Which of 15 crystals of three elements has a band gap of 0.906 eV, within 0.200 eV? The band gap is calculated for one candidate at a time, with PBE in Quantum ESPRESSO 7.5. The input structures had been relaxed with r2SCAN first. Each candidate's mean atomic mass is known in advance:

| candidate | mean atomic mass (u) |
|---|---|
| In2AsN (P-4m2) | 79.6 |
| WBi2O6 (Cmce) | 77.5 |
| TaPO5 (C2/c) | 41.7 |
| Cs2PtI6 (Fm-3m) | 135.8 |
| TaMoN (P4/nmm) | 97.0 |
| Cd3WN4 (Pmn2_1) | 72.1 |
| ZrSiS (P4/nmm) | 50.5 |
| AlIn2As3 (Imm2) | 80.2 |
| VPO5 (C2/c) | 23.1 |
| CdPb3Se4 (C2/m) | 131.2 |
| Zr3SiO8 (P-43m) | 35.8 |
| SrZrSe3 (P6_3/mmc) | 83.2 |
| TiVSi2 (Immm) | 38.7 |
| Si3GeO8 (P-4) | 23.7 |
| CuAgSn (I4mm) | 96.7 |

The search relies on earlier results for crystals of three elements. In these, the band gap is mostly smaller where the mean atomic mass is higher.

The search starts with TaMoN, which gives 0.000 eV. That is too low. Next comes a crystal with a lower mean atomic mass: In2AsN, at 79.6 u. It gives 0.000 eV. Too low. So the next pick has a lower mean atomic mass. Cd3WN4, with 72.1 u, gives 1.186 eV. Drawing a straight line through the last two results gives a mean atomic mass of about 73.9 u. WBi2O6, at 77.5 u, is the nearest candidate left. Its result is 0.788 eV. The target was 0.906 eV. This crystal meets it. No further candidates are needed.